Here the task is to tune the biaxial strain in the (001) plane until the in-plane stress of MgGeO3 (C2/m) is 0.9 GPa, within 0.3 GPa. The runs are done with SevenNet-l3i5 in SevenNet 0.13.0. The settings you can choose from are -3, -1.5, +1.5 and +3 %, and nothing in between can be run.

At +3 %, the first calculation gives 1.7 GPa. At this point the result is too high, and more stretching needs more tensile stress. The search therefore continues with -1.5 %, which yields -1.5 GPa. From a straight line through the last two points, the target should lie near +1.9 %. The closest setting we can use is +1.5 %, and there the result is 0.8 GPa. This lies within the tolerance of the target, so no further runs are needed.